The question is which of 9 crystals that contain aluminium has a band gap of 1.07 eV, within 0.20 eV. I calculated the band gap for one candidate at a time, with PBE+D3(BJ) in ABINIT. I looked up the volume per atom for each candidate in earlier calculations. The table below lists them.

| candidate | structure | volume per atom (Å³) |
|---|---|---|
| LuAlO3 | R-3c | 10.1 |
| Al2SeS | P-3m1 | 23.0 |
| AlGa3Te2SeS | P3m1 | 26.6 |
| Al2Ga2Te2SeS | P3m1 | 26.6 |
| Al4TeSeS2 | P3m1 | 24.3 |
| Al4Te2SeS | P3m1 | 26.6 |
| AlHO2 | Pnnm | 6.9 |
| AlB3PN3 | Pmm2 | 11.5 |
| AlBSbN | P-6m2 | 16.1 |

Earlier results for crystals that contain aluminium show that those with a larger volume per atom mostly have a smaller band gap. I used that to choose among the candidates.

The search began with AlHO2. That gives 6.22 eV.

The result is above the target. I moved to a crystal with a larger volume per atom, AlGa3Te2SeS with 26.6 Å³. It comes out at 0.60 eV.

Joining the last two results with a straight line, the target falls at a volume per atom of about 25.0 Å³. Of the remaining crystals, Al4TeSeS2 is closest, at 24.3 Å³. It gives 0.46 eV.

With Al4TeSeS2, the rule of thumb failed. Other factors besides volume per atom matter here. With the result below the target, we turned to Al2SeS, whose volume per atom of 23.0 Å³ is smaller. It yielded 1.21 eV.

This is the one. The search among the crystals stops here.